Among 14 crystals of space group Cm, one is sought whose effective hole mass lies within 0.060 mₑ of 0.482 mₑ. Candidates are calculated one after the other, using PBE in VASP.

The band gaps of the candidates come from earlier calculations. They are as follows.

| candidate | band gap (eV) |
|---|---|
| Y2ScBN4 | 1.60 |
| MgZn5Te6 | 1.15 |
| MgPb4Te2Se3 | 0.81 |
| Al3GaAs3N | 0.56 |
| Ge5Te3SeS | 0.60 |
| YGa2InN4 | 0.58 |
| YScAl2N4 | 1.07 |
| Al3BAs4 | 0.31 |
| Al2Ga5InP8 | 1.17 |
| Al4Ga4As3P5 | 1.31 |
| Al5GaAs4P2 | 1.43 |
| Y3ScZrHfO10 | 4.41 |
| ZrHf2SiS8 | 1.14 |
| Zn3Cd5Se8 | 0.59 |

Earlier data on crystals of space group Cm link the band gap to the effective hole mass. A larger band gap there mostly means a larger effective hole mass. This directs the search. Y3ScZrHfO10 is calculated first. It gives 1.771 mₑ. The result is above the target. The next candidate should have a smaller band gap. Y2ScBN4, at 1.60 eV, gives 1.788 mₑ. The result for Y2ScBN4 moved away from the target, against the rule of thumb. The band gap is not all that counts. To bring the value down, a crystal with a smaller band gap is needed. Al3BAs4, with a band gap of 0.31 eV, gives 0.197 mₑ. The last two points, joined by a straight line, reach the target near a band gap of 0.54 eV. Al3GaAs3N is the nearest candidate left (0.56 eV). It gives 0.223 mₑ. The value falls short. Moving to a larger band gap, the next candidate is YScAl2N4 (1.07 eV). It gives 0.519 mₑ. The search ends with this crystal, after five runs. Its result is within the tolerance.